For Ni (fcc), the mean nearest-neighbour distance depends on the thickness of a film with (001) faces. This search finds the thickness of a film with (001) faces that gives a mean nearest-neighbour distance of 2.453 Å, within 0.002 Å. The calculations are done with PET-OMat-S in UPET. Runs are possible only at the following settings: 3.5, 6.9, 10.4 and 13.9 Å.

The starting setting is 6.9 Å. The calculated value there is 2.440 Å. Since the value is too low, the setting has to change. Which way to change it is unknown after one run. The run at 13.9 Å gives 2.459 Å. One result at 6.9 Å and one at 13.9 Å lie on either side of the target. A run at 10.4 Å falls between these settings. Its result is 2.453 Å. The result matches the target of 2.453 Å within the tolerance. No further runs are needed.

The following table summarizes every run. Rows follow the order in which the runs were made.

```
thickness (Å)	mean nearest-neighbour distance (Å)
6.9	2.440
13.9	2.459
10.4	2.453
```